Screening crystals of space group Pm-3n for a target density of states near the Fermi level

We search 12 crystals of space group Pm-3n for a density of states near the Fermi level of 0.29 states/eV per atom, within 0.04 states/eV per atom, running PBE in VASP 6.6.1 on a single candidate at each step. Before these calculations, we relax all crystal structures with PBEsol.

We already know the mean atomic mass of each candidate. The values follow.

```json
[
  {"candidate": "GaMo3", "mean atomic mass (u)": 89},
  {"candidate": "V3Ge", "mean atomic mass (u)": 56},
  {"candidate": "VGa3", "mean atomic mass (u)": 65},
  {"candidate": "Fe3Si", "mean atomic mass (u)": 49},
  {"candidate": "V3Si", "mean atomic mass (u)": 45},
  {"candidate": "W", "mean atomic mass (u)": 184},
  {"candidate": "Cr3Ga", "mean atomic mass (u)": 56},
  {"candidate": "Mo3Si", "mean atomic mass (u)": 79},
  {"candidate": "V3Sn", "mean atomic mass (u)": 68},
  {"candidate": "VPb3", "mean atomic mass (u)": 168},
  {"candidate": "V3Ga", "mean atomic mass (u)": 56},
  {"candidate": "Cr3Si", "mean atomic mass (u)": 46}
]
```

The choice follows a trend in earlier results for crystals of space group Pm-3n: where the mean atomic mass is higher, the density of states near the Fermi level is mostly lower. The search begins with Mo3Si. Its density of states near the Fermi level comes out at 0.49 states/eV per atom. Too high, so we turn to GaMo3, whose mean atomic mass of 89 u is higher. It gives 0.45 states/eV per atom. Since the value is too high, the next choice is VPb3, with a higher mean atomic mass of 168 u. The calculation returns 0.82 states/eV per atom. The value for VPb3 departs from the target instead of approaching it, so the mean atomic mass alone does not guide the search reliably. Further candidates follow. To bring the result down toward the target, we choose a higher mean atomic mass: W with 184 u, giving 0.30 states/eV per atom. This crystal is the one the search looks for, so the search ends here.